**Finding the biaxial strain in the plane normal to [111] at which PbSe (rock salt) reaches a chosen pressure**

At what biaxial strain in the plane normal to [111] does the pressure of PbSe (rock salt) come to 0.80 GPa, within 0.08 GPa? Calculations with PBE in the unnamed plane-wave code will settle this. We should keep in mind that runs can only be made at the following settings: -2.08, -1.67, -0.83 and +2.5 %.

The first calculation is done at -0.83 %. It gives 0.39 GPa. The value so far is too low. Since stretching a crystal lowers the pressure in it, the next setting should lie on the side this indicates, and so we take -1.67 %, which gives 0.80 GPa. That lies within the tolerance of the target, so the search ends here.